For VAl3 (I4/mmm), the aim is a maximum zone-centre phonon frequency without LO shift of 365.39 cm⁻¹ within 3.00 cm⁻¹. The biaxial strain in the (001) plane is varied, and each setting is calculated with r2SCAN in VASP. The available settings for this search are 0, +1.2, +2.4 and +3.6 %, so the answer has to be taken from these alone.

We begin at 0 %, which yields 401.43 cm⁻¹. With the first run at the extreme setting and its value too high, there is no room to move outward. The search proceeds with +1.2 % and obtains 382.74 cm⁻¹.

From a straight line through the latest two values, the target falls at roughly +2.3 %. Running the nearest setting, +2.4 %, gives 364.67 cm⁻¹. This lies within the tolerance, which completes the search.